# Identifying a crystal with the required formation energy from among crystals that contain caesium

The task is to find which of 10 crystals that contain caesium has a formation energy of -1.7123 eV/atom, to within 0.0800 eV/atom. The formation energy is calculated for one candidate at a time with PBE in CP2K. The mean atomic mass of each candidate is already known and is listed below.

| candidate | structure | mean atomic mass (u) |
|---|---|---|
| CsW2Se6 | Fd-3m | 108 |
| Cs3Ta2NbO9 | P-3m1 | 67 |
| CsMo2Se6 | Fd-3m | 89 |
| Cs2BrCl | R-3m | 95 |
| CsTlPb2F6 | R3 | 87 |
| CsKPdBr4 | Pmmm | 85 |
| Cs2NaLaCl6 | Fm-3m | 64 |
| Cs4BiSbCl12 | P-3m1 | 72 |
| CsRbZrCl6 | F-43m | 58 |
| CsKBa4As2Br4 | Imm2 | 99 |

In crystals that contain caesium, earlier calculations show the formation energy tending to be higher when the mean atomic mass is higher. Candidates are chosen with this in mind.

We began with CsTlPb2F6, which gives -2.3120 eV/atom. Next comes CsKBa4As2Br4, chosen for its higher mean atomic mass of 99 u because the last result was too low, and it yields -1.6262 eV/atom. From the last two results, a linear estimate puts the target at a mean atomic mass of roughly 97 u. Among those left, Cs2BrCl is nearest with 95 u. It yielded -2.0149 eV/atom. Outcome: no match found. The guiding rule, taken together with the results so far, places the mean atomic mass of the required crystal between 95 u and 99 u. No untried candidate lies in that interval. Closest result recorded: CsKBa4As2Br4, with -1.6262 eV/atom.